Exercise: which of 14 crystals that contain phosphorus has a density of 5.38 g/cm³, within 0.20 g/cm³? The density is calculated one candidate at a time with r2SCAN in VASP. Known values of the mean atomic mass for the candidates are as follows.

| candidate | mean atomic mass (u) |
|---|---|
| NaTaP2 (R-3m) | 66.47 |
| Bi4PIO4 (C2/m) | 105.78 |
| Mg4SnPbP4 (I-42m) | 54.70 |
| RhPbAsP (P3m1) | 104.00 |
| Al5AsP4 (I-4) | 33.37 |
| CaCuP (P-62m) | 44.87 |
| Al4PN3 (R3m) | 22.62 |
| Al2AsP (R3m) | 39.96 |
| AlGa2In3P6 (Pm) | 58.06 |
| CuGeP2 (R3m) | 49.53 |
| Al3Ga3As4P2 (P1) | 54.31 |
| Zn2P3C2N (Cc) | 32.71 |
| CoP (WC type) | 44.95 |
| Al2InAsP2 (Imm2) | 50.94 |

The choice is guided by a trend seen in earlier results for crystals that contain phosphorus: a higher mean atomic mass mostly comes with a higher density.

A first calculation, for Zn2P3C2N, yields a density of 2.66 g/cm³. This is too low, so a crystal with a higher mean atomic mass is tried next: NaTaP2, whose mean atomic mass is 66.47 u. It gives 5.75 g/cm³. Drawing a straight line through the last two points gives a target mean atomic mass of about 62.43 u. The candidate closest to this is AlGa2In3P6, with 58.06 u. It yields 4.22 g/cm³. The search stops here after three runs. The rule and the data collected up to this point place the mean atomic mass of the wanted crystal between 58.06 u and 66.47 u, and none of the remaining candidates falls in that range. Of all results, NaTaP2's value of 5.75 g/cm³ came closest.